# Screening films with (110) faces by electron affinity

The aim is a crystal with an electron affinity of 4.212 eV, within 0.100 eV, chosen from 13 films with (110) faces. Candidates are calculated one by one with PBE+D3 in CP2K. The geometries used here come from an earlier relaxation with PBE, which is a different method.

From earlier calculations I already know the band gap of each candidate:

| candidate | crystal structure | film | band gap (eV) |
|---|---|---|---|
| Cs2GaAgF6(110) | Fm-3m | 12.7 Å | 2.705 |
| Sb4Te3Se3(110) | C2/m | 14.0 Å | 0.610 |
| AlN(110) | zinc blende | 12.4 Å | 2.775 |
| Si2GeC(110) | Pmc2_1 | 15.1 Å | 0.646 |
| AlAs(110) | zinc blende | 6.1 Å | 0.305 |
| AgPS3(110) | C2/m | 5.7 Å | 1.567 |
| InCuSe2(110) | I-42d | 8.3 Å | 0.613 |
| LiCuO(110) | I4/mmm | 12.0 Å | 1.520 |
| GeSnO4(110) | I4_1md | 4.7 Å | 1.891 |
| Cs2LiCl3(110) | Cmcm | 12.6 Å | 4.320 |
| BaSe(110) | rock salt | 18.9 Å | 1.608 |
| MgTe(110) | zinc blende | 20.7 Å | 2.087 |
| NaLaO2(110) | I4_1/amd | 6.8 Å | 1.899 |

Earlier results for films with (110) faces show that those with a larger band gap mostly have a smaller electron affinity. I use this to guide my choice.

To begin, I calculate BaSe(110) and obtain an electron affinity of 2.287 eV. The value falls short, so I look for a smaller band gap and pick AlAs(110), at 0.305 eV. Its result is 5.110 eV. Drawing a straight line through the two latest points, I expect the target at a band gap of about 0.719 eV. I take Si2GeC(110), at 0.646 eV, the nearest one left, and obtain 4.221 eV. That is within the tolerance, so this is the crystal I was looking for.